The search covers 11 films that contain cobalt, with a target net spin moment per atom of 0.7 μB and a tolerance of 0.1 μB. Calculations are made with LDA in SIESTA, one candidate at a time. Values of density of states near the Fermi level already calculated for the candidates are collected in the following table.

<table>
<tr><th>candidate</th><th>crystal structure</th><th>film</th><th>DOS within 0.2 eV of the Fermi level (states/eV per atom)</th></tr>
<tr><td>CoNiPd2(110)</td><td>Pmmm</td><td>8.5 Å</td><td>1.39</td></tr>
<tr><td>CdCoIrSi(110)</td><td>P4mm</td><td>6.0 Å</td><td>0.95</td></tr>
<tr><td>CoAg(001)</td><td>–</td><td>8 Å, Co at the surface</td><td>1.79</td></tr>
<tr><td>Fe2Co3Mo(010)</td><td>–</td><td>12 Å, Mo at the surface</td><td>1.37</td></tr>
<tr><td>HfCo2Ni2W(100)</td><td>–</td><td>8 Å, Co at the surface</td><td>1.05</td></tr>
<tr><td>Co3Se4(001)</td><td>C2/m</td><td>15.8 Å</td><td>0.95</td></tr>
<tr><td>Co2Cu5(0001)</td><td>–</td><td>14 Å, Co at the surface</td><td>0.78</td></tr>
<tr><td>MnCoNi2(110)</td><td>Pmmm</td><td>3.9 Å</td><td>1.61</td></tr>
<tr><td>FeCo(010)</td><td>–</td><td>12 Å, Fe at the surface</td><td>1.09</td></tr>
<tr><td>CoNi2Pd3(100)</td><td>C2/m</td><td>19.2 Å</td><td>1.32</td></tr>
<tr><td>Fe2CoNi2Pt(100)</td><td>–</td><td>12 Å, Pt at the surface</td><td>1.20</td></tr>
</table>

Among films that contain cobalt, a higher density of states near the Fermi level has mostly been found together with a larger net spin moment per atom in earlier calculations, and the search is guided accordingly.

The search starts with Co3Se4(001), for which 0.0 μB is obtained.

Since the value is too low, CoNi2Pd3(100) is calculated next for its higher density of states near the Fermi level of 1.32 states/eV per atom. The result is 0.7 μB.

The search among the crystals ends here, since this one fulfils the condition.